At which pressure does LiAlSi (half-Heusler) attain a volume per atom of 16.19 Å³ (tolerance 0.10 Å³)? This is addressed with rSCAN calculations performed in GPAW. Calculations are available only at the following settings: 0, 2.5, 5, 7.5 and 10 GPa.

An initial run at 0 GPa gives 17.25 Å³. It is known that pressure lowers the volume per atom. As the value so far is too high, the search moves to 2.5 GPa, which gives 16.67 Å³. A linear fit to the two most recent results places the target near 4.6 GPa. At 5 GPa, the nearest setting available, the result is 16.17 Å³. The target of 16.19 Å³ is thus reached within tolerance after three runs.